**Adjustment of strain along [1-100] under uniaxial stress to meet a volume per atom specification for CoPtO2 (R-3m)**

The task is to locate the strain along [1-100] under uniaxial stress at which CoPtO2 (R-3m) reaches a volume per atom of 10.00 Å³, with a tolerance of 0.01 Å³. Calculations were done with PBEsol in the unnamed code. Only the following settings can be checked: -3, -2, -1 and 0 %.

The first run, at -1 %, gives 10.04 Å³.

The value so far is too high. Since stretching a crystal usually gives it more volume, the next run moves to -3 %, which gives 9.96 Å³.

On a linear estimate the target lies at about -2.0 %. Running at the nearest available setting, -2 %, yields 10.00 Å³.

That is within tolerance of the target, so the search stops here.